Finding a crystal with a set density of states near the Fermi level among crystals that contain vanadium

The question in this part is which of 12 crystals that contain vanadium has a density of states near the Fermi level of 0.771 states/eV per atom, within 0.020 states/eV per atom, where the density of states near the Fermi level is calculated for one candidate at a time with optB88-vdW in VASP. The crystal structures used here had already been relaxed with PBEsol before these calculations were carried out.

Since the mean atomic mass is already available for every candidate, it is given in the following table.

| candidate | mean atomic mass (u) |
|---|---|
| Ta2VC3 (Immm) | 75 |
| Ti3VC2N2 (Cm) | 31 |
| Zr2VRu3Si3 (Amm2) | 69 |
| VNi2 (Immm) | 56 |
| NbVO4 (I-4m2) | 35 |
| ZrTiV2Si4 (Pmmm) | 44 |
| SrVSb2 (I4/mmm) | 96 |
| VSbO4 (I-4m2) | 39 |
| Nb2VRu3Si3 (Amm2) | 69 |
| VNF (Cmmm) | 28 |
| Hf2V3N5 (R-3m) | 58 |
| Ta2VRu3Si3 (Amm2) | 89 |

The choice of candidates was guided by earlier results for crystals that contain vanadium, which show that those with a higher mean atomic mass mostly have a higher density of states near the Fermi level as well. The first candidate is Hf2V3N5, whose density of states near the Fermi level comes out as 0.686 states/eV per atom. Since the result is too low, I chose a crystal with a higher mean atomic mass next, namely Zr2VRu3Si3 (69 u), and it gives 0.641 states/eV per atom. Contrary to the rule of thumb, the result for Zr2VRu3Si3 went away from the target, showing that the mean atomic mass is not all that counts, and so the search carries on. Because the last result is too low, Ta2VRu3Si3 was taken next, as its mean atomic mass of 89 u is higher, and the calculation gives 0.758 states/eV per atom. Since this result lies within the tolerance, this crystal is the one being looked for, and the search was complete after three runs.